## Search among films that contain magnesium for a target ionisation energy

The aim was to find which of 10 films that contain magnesium had an ionisation energy of 5.402 eV, within 0.030 eV. The ionisation energy was calculated with PBE in SIESTA for one candidate at a time.

The table below gives the band gap of every candidate, as known from previous calculations.

| candidate | crystal structure | film | band gap (eV) |
|---|---|---|---|
| BaMgAg2O4(001) | – | 9 Å, Mg at the surface | 0.43 |
| MgZn3Te2S2(11-20) | P3m1 | 8.3 Å | 2.19 |
| MgZn2O3(001) | Immm | 9.0 Å | 0.68 |
| MgZnO2(11-20) | R3m | 8.2 Å | 2.01 |
| MgZnHgS3(11-20) | P3m1 | 6.0 Å | 2.15 |
| MgTe(10-10) | wurtzite | 4.0 Å | 2.93 |
| MgZnTe2(11-20) | P3m1 | 8.9 Å | 2.46 |
| Mg2SeS(11-20) | P3m1 | 4.1 Å | 3.51 |
| MgZn3CdGeO6(10-10) | – | 10 Å, Ge at the surface | 1.45 |
| MgSnTeC(11-20) | – | 8 Å, Te at the surface | 0.30 |

For films that contain magnesium, previous results indicated that the band gap and the ionisation energy mostly rose together, those with a larger band gap having a higher ionisation energy. This informed the selection.

The search began with MgZn3CdGeO6(10-10), which gave an ionisation energy of 5.479 eV.

As the value exceeded the target, the next candidate was MgZn2O3(001), whose band gap was smaller at 0.68 eV. The result was 5.391 eV.

With this result the search was complete, as the crystal met the target.